Tuning the volume per atom of Li2VSe2 (Fmm2) by biaxial strain in the (001) plane

For Li2VSe2 (Fmm2), the biaxial strain in the (001) plane that gives a volume per atom of 19.975 Å³, within 0.050 Å³, is sought with PBEsol calculations in GPAW 26.7.0. Runs can be made at -2, -1, 0, +1 and +2 % and at no other settings.

At +2 %, the result is 20.651 Å³.

It is known that stretching a crystal usually gives it more volume. With the current value too high, the next setting is +1 %, giving 20.412 Å³.

A straight line through the last two runs reaches the target at about −0.8 %. The nearest available setting, −1 %, gives 19.947 Å³.

That meets the target of 19.975 Å³ within tolerance. The search stops here, after three runs.